Locating a wanted elastic constant C44 among crystals of space group P-43m

Which of 10 crystals of space group P-43m has an elastic constant C44 of 54.37 GPa, within 2.00 GPa? The elastic constant C44 is calculated with PBEsol in VASP, one candidate at a time.

Earlier calculations provide the mean nearest-neighbour distance for every candidate, as listed in the table.

| candidate | mean nearest-neighbour distance (Å) |
|---|---|
| Na2Zn3Te4 | 2.768 |
| MgBe3Te4 | 2.502 |
| Sr4GeBr4 | 3.054 |
| Cu3AgBr4 | 2.457 |
| LiGaF4 | 1.801 |
| Na2Cd3Se4 | 2.706 |
| B4SbP3 | 2.016 |
| Al3InAs4 | 2.486 |
| ZnCd3Te4 | 2.708 |
| Na3NbS4 | 2.479 |

Since earlier results for crystals of space group P-43m show that those with a larger mean nearest-neighbour distance mostly have a lower elastic constant C44, the mean nearest-neighbour distance of each candidate offered a guide to where its elastic constant C44 would lie.

The first result is that of Na3NbS4: 1.13 GPa. With the value too low, a candidate with a smaller mean nearest-neighbour distance follows. B4SbP3, whose mean nearest-neighbour distance is 2.016 Å, gives 152.70 GPa. According to a straight line through the last two results, a mean nearest-neighbour distance of about 2.316 Å should meet the target. The closest of the remaining crystals is Cu3AgBr4, with 2.457 Å, which gives 10.42 GPa. For reference, the mean nearest-neighbour distance sought lies in the interval from 2.016 Å to 2.457 Å, as follows from the results so far and the rule used to choose candidates. The untried candidates all lie outside this interval. The search therefore closes without a match, and the closest computed value is 10.42 GPa, for Cu3AgBr4.